Among 15 crystals that contain hydrogen, the task is to identify a crystal whose band gap equals 5.25 eV within 0.20 eV. Each candidate in turn is calculated with G0W0@LDA in ABINIT. The geometries were taken from an earlier relaxation with PBEsol.

For all candidates the mean atomic mass is available in advance, as shown below.

| candidate | mean atomic mass (u) |
|---|---|
| Sr2H2BrCl (P4mm) | 48.8 |
| CuH (wurtzite) | 32.3 |
| MgH2 (Imma) | 8.8 |
| CaGaSiH (P3m1) | 34.7 |
| KH (rock salt) | 20.1 |
| SrGaSiH (P3m1) | 46.6 |
| SrGaSnH (P3m1) | 69.3 |
| SrGaGeH (P3m1) | 57.7 |
| LiH (rock salt) | 4.0 |
| BaGaSiH (P3m1) | 59.0 |
| SrH2 (fluorite) | 29.9 |
| SrAlGeH (P3m1) | 47.1 |
| AgH (wurtzite) | 54.4 |
| MgH2 (rutile) | 8.8 |
| H4BrN (P-43m) | 16.3 |

The choice was guided by a trend seen in earlier results for crystals that contain hydrogen, namely that a higher mean atomic mass mostly comes with a smaller band gap.

1. The first candidate is SrH2, and its band gap comes out as 2.57 eV.
2. With the result too low, MgH2 (Imma) is chosen next for its lower mean atomic mass of 8.8 u. It gives 5.19 eV.

This crystal is therefore the one that was sought, found after two runs.